Here we look for the biaxial strain in the (001) plane at which the strain normal to the plane of Nb3AsP2 (C2) equals -0.681 %, within 0.070 %, based on r2SCAN calculations in VASP. Runs are available only at the following settings: -1.6, -0.8, +0.8 and +1.6 %.

The first run, at -0.8 %, gives 0.336 %.

At this point the value is too high. We know that a crystal that is stretched in a plane usually gets thinner across it. Following that, the next choice is +1.6 %, and the result is -0.687 %. This result is close enough to the target of -0.681 %, and the search stops after two runs.